### Which strain along [110] under uniaxial stress gives ScRu (CsCl type) the wanted uniaxial stress

The uniaxial stress of ScRu (CsCl type) should come to -3.74 GPa, within 0.50 GPa. The question is which strain along [110] under uniaxial stress achieves this, and PBEsol calculations in the unnamed code settle it. Runs were possible at a fixed set of values, namely -3, -1.5, +1.5 and +3 %.

We start at -3 %. The result is -4.59 GPa. The result is too low. Basic physics says that more stretching needs more tensile stress. This makes +1.5 % the sensible next setting. It returns 2.20 GPa. The target is caught between -3 % and +1.5 %. So we run at -1.5 %, inside that range. It yields -2.26 GPa. Here the search comes up empty. The target of -3.74 GPa falls between the results of the neighbouring settings -3 % and -1.5 %. Neither one is close enough. -3 % comes nearest, with -4.59 GPa. Interpolating in a straight line suggests the target would be reached at about -2.5 %.